Target: a mean nearest-neighbour distance of 2.5662 Å, within 0.0300 Å, among 11 crystals that contain silicon. Method: PET-OMat-S in UPET 0.3.1, one candidate per run.

As a guide, the mean atomic mass of each candidate, already known, is listed in the following table.

```
candidate	structure	mean atomic mass (u)
PdPtSi	Pm	109.86
CoSi2	fluorite	38.37
TaIrSi	half-Heusler	133.75
Si7SnC8	P3m1	25.71
Si4GeC5	P3m1	24.50
LaMnRuSi2	I-4m2	70.22
Co2Ni2SiGe	P3m1	55.99
Ta3Si	Pm-3n	142.73
SiC4	R-3m	15.23
Pt2SiGe	Pm	122.72
HfSi7C8	P3m1	29.45
```

Among crystals that contain silicon, a higher mean atomic mass has mostly gone together with a larger mean nearest-neighbour distance in earlier results. The search uses this as a guide.

We start with SiC4. Its mean nearest-neighbour distance comes out as 1.6102 Å. The value is too low. We move to a higher mean atomic mass and take Ta3Si (142.73 u), which gives 2.6406 Å. A linear estimate from the last two results places the target near a mean atomic mass of 133.52 u. The closest remaining candidate is TaIrSi, with 133.75 u, which yields 2.5773 Å. The result matches the target of 2.5662 Å within the tolerance, and this crystal is the one sought. The search ends after three runs.